The target is a strain normal to the plane of 0.69 % ± 0.10 % for RbPb2PBr2 (P-6m2). The required biaxial strain in the (0001) plane is found from PBE runs in VASP. Calculations are available only at -2, -1, +1 and +2 %.

The run at +2 % returns -1.26 %.

The value is too low. Since a crystal that is stretched in a plane usually gets thinner across it, the next setting is -1 %, which gives 0.64 %. This is within tolerance of the target, and no further runs are needed.